The question is which of 12 crystals of three elements reaches a minimum direct gap of 1.054 eV within 0.200 eV. Calculations with GLLB-SC in GPAW address one candidate at a time. The crystal structures were relaxed beforehand with LDA. The table lists the mean atomic mass of each candidate, known beforehand.

| candidate | structure | mean atomic mass (u) |
|---|---|---|
| Ga2AsP | Pm | 61.3 |
| Sc3GaO6 | R3 | 30.1 |
| MgZn2S3 | Cc | 41.9 |
| ZrHfO4 | Pmmn | 55.6 |
| Al3InSb4 | P-4m2 | 85.4 |
| Ba2SnO4 | I4/mmm | 65.3 |
| Zn5CdTe6 | C222 | 100.4 |
| TaSbO5 | Pm | 54.7 |
| MgZnO2 | R-3m | 30.4 |
| GaAlN2 | Pmc2_1 | 31.2 |
| MgSiO3 | R-3 | 20.1 |
| Cs2ZnS2 | Ibam | 79.1 |

Guide for the choice: in earlier results on crystals of three elements, those with a higher mean atomic mass mostly had a smaller minimum direct gap.

The first candidate is ZrHfO4, with a minimum direct gap of 7.401 eV. A candidate with a higher mean atomic mass should bring the value down. The next one is Zn5CdTe6, whose mean atomic mass is 100.4 u, and it gives 1.041 eV. This crystal matches the target of 1.054 eV. The search ends after two runs.